Finding a target volume per atom within crystals that contain tungsten

Task: among 11 crystals that contain tungsten, find one with a volume per atom of 15.849 Å³, within 0.200 Å³. The volume per atom is calculated one candidate at a time with PET-OMat-S in UPET. Each candidate comes with a known mean atomic mass, as follows:

| candidate | structure | mean atomic mass (u) |
|---|---|---|
| Ba2MnWO6 | Fm-3m | 61 |
| Ru8W | I4/mmm | 110 |
| Ta2Nb2W | Fmm2 | 146 |
| CuWO4 | P-1 | 52 |
| WMoO6 | Amm2 | 47 |
| Pt3W4 | I4mm | 189 |
| WMo | I4_1/amd | 140 |
| PdWSi | I4mm | 106 |
| CrWMo6N8 | Pm | 58 |
| ZrW2MoN4 | P3m1 | 76 |
| WSbO4 | I4_1/a | 62 |

Earlier results for crystals that contain tungsten show that a higher mean atomic mass mostly goes with a larger volume per atom. This guides the choice.

A first run on CrWMo6N8 returns a volume per atom of 9.873 Å³.

Below target, so Ta2Nb2W is chosen for its higher mean atomic mass of 146 u. It yields 17.800 Å³.

Joining the last two results by a straight line points to a mean atomic mass of roughly 124 u. Ru8W lies nearest with 110 u and yields 14.086 Å³.

The last two points suggest, on a straight line, a mean atomic mass of about 127 u. With 140 u, WMo is the closest remaining choice, giving 15.985 Å³.

This is the crystal that was looked for.